**Tuning the transverse strain of CoNiSi4 (P4/mmm) through the strain along [001] under uniaxial stress**

At which strain along [001] under uniaxial stress does the transverse strain of CoNiSi4 (P4/mmm) come to -0.20 %, within 0.03 %? This is determined here by calculations with PET-MAD-S 1.6, carried out in UPET. Runs can be performed at -1, -0.5, +0.5 and +1 %, and at no settings in between.

The first run, at -1 %, gives 0.38 %.
At this point the result is too high. It is known that a crystal that is stretched in one direction usually shrinks across it. This points the search toward +0.5 %, where the value is -0.10 %.
A straight line through the last two runs reaches the target at about +0.81 %. The nearest available setting is +1 %, which gives -0.26 %.
Both neighbouring settings, +0.5 % and +1 %, miss the tolerance, although the target of -0.20 % lies between their results. The search therefore reports +1 % as the closest, with -0.26 %. Interpolating linearly between the two results gives an estimate of about +0.81 %.

Each run mentioned above appears in the table that follows, in the order in which it was performed.

```
strain (%)  transverse strain (%)
-1                           0.38
0.5                         -0.10
1                           -0.26
```